**Target density for HfSiO4 (Cmmm): search over biaxial strain in the (001) plane**

For HfSiO4 (Cmmm), the biaxial strain in the (001) plane giving a density of 7.706 g/cm³ within 0.010 g/cm³ is located by calculations with PET-OMAD-S in UPET. Calculations are available only at the following settings: -3, -2, -1 and 0 %.

The first run, at -1 %, gives 7.513 g/cm³.

It is known that stretching a crystal usually lowers its density. As the value was too low, the search moved to -3 %, and the result was 7.709 g/cm³.

This lies within the tolerance of the target value, and the search ends here.